Search for the biaxial strain in the (010) plane that gives BiSBr (Pnma) a target band gap

At which biaxial strain in the (010) plane does BiSBr (Pnma) have a band gap of 2.74 eV? A deviation of up to 0.01 eV is accepted. The search uses HSE06@PBE calculations run in GPAW. The geometries come from a prior relaxation with r2SCAN+D3(BJ). Runs are possible only at the following settings: 0, +1.2, +2.4 and +3.6 %.

The first setting is 0 %. It yields 2.63 eV. Step one took the extreme setting. The value came out too low. This leaves settings on a single side. +1.2 % is chosen next. The result is 2.69 eV. The last two results define a straight line. It meets the target near +2.2 %. The next run is at +2.4 %, the nearest available setting, and gives 2.74 eV. This matches the target of 2.74 eV closely enough. The search ends.

The following table gives every run described so far. The rows follow the order in which the runs were made.

| strain (%) | band gap (eV) |
|---|---|
| 0 | 2.63 |
| 1.2 | 2.69 |
| 2.4 | 2.74 |